Which pressure gives In5As2P3 (R3m) a volume per atom of 26.431 Å³, to within 0.100 Å³? GFN1-xTB runs in tblite 0.8.0 settle this. The accessible settings are limited to 0, 1.5, 3 and 6 GPa.

A first run at 0 GPa yields 27.113 Å³.

So far the value is too high, and pressure lowers the volume per atom. Hence the next run uses 1.5 GPa. Result: 26.489 Å³.

This matches the target of 26.431 Å³ within the tolerance, so the search ends after two runs.